Which of 10 crystals of space group P4/nmm that contain tin has a mean nearest-neighbour distance of 2.564 Å, within 0.010 Å? The mean nearest-neighbour distance is calculated one candidate at a time with PBEsol in the unnamed plane-wave code.

For each candidate, the mean atomic mass is known in advance. The values are:

| candidate | mean atomic mass (u) |
|---|---|
| SrSnP | 79 |
| TiMnCo4Sn2 | 72 |
| YTiSn | 85 |
| NiAg2Sn | 98 |
| Ni2AuPdSn2 | 110 |
| BaSrZrSnO6 | 53 |
| LaSnO | 91 |
| Ag2AuPdSn2 | 126 |
| LiSnP | 52 |
| NaSnP | 58 |

Earlier results for crystals of space group P4/nmm that contain tin show that those with a higher mean atomic mass mostly have a larger mean nearest-neighbour distance. This guides the choice.

We start with Ni2AuPdSn2, which gives 2.650 Å. This is too high. A crystal with a lower mean atomic mass is next: LaSnO, with 91 u. It gives 2.603 Å. A linear estimate from the last two results gives a mean atomic mass of about 75 u. The closest remaining candidate is TiMnCo4Sn2 (72 u), which gives 2.570 Å. This crystal matches the target. No further candidates are needed.